Calculations with PBE in the unnamed plane-wave code are used to find at which share of Fe replaced by Co the density of states near the Fermi level of TiFe (CsCl type) comes to 0.941 states/eV per atom, within 0.030 states/eV per atom. Only the settings 0, 25, 50, 75 and 100 % can be used.

The search begins at 50 %, which gives 0.715 states/eV per atom.
This is too low. One run does not show which way to go, so a second run is made at 100 %. It gives 0.938 states/eV per atom.
This is within the tolerance, so the search ends.